One candidate at a time, PBE+D3(BJ) calculations in VASP give the effective hole mass of 10 crystals that contain lutetium, until one reaches 0.439 mₑ within 0.040 mₑ. For each candidate, the band gap is already known from previous calculations:

```
candidate  structure  band gap (eV)
LuAgTeSe         R3m           1.00
LuAgH2F2         R3m           1.98
LuNbP2I2          Pm           1.04
LuCuH2F2         R3m           1.31
LuTlPI           R3m           1.61
LuScCl6           R3           3.92
LuScCl2O2       P4mm           3.99
LuYCl6            C2           4.66
LuScI2O2        P4mm           2.08
LuAlO3          P3m1           3.03
```

Previous work on crystals that contain lutetium shows that their band gaps and effective hole masses mostly increase together, which guides the selection.

1. For LuScI2O2, calculated first, the result is 0.628 mₑ.
2. Since the value exceeds the target, LuTlPI follows, with a smaller band gap of 1.61 eV. It yields 0.456 mₑ.

That settles the search: this crystal is the one wanted.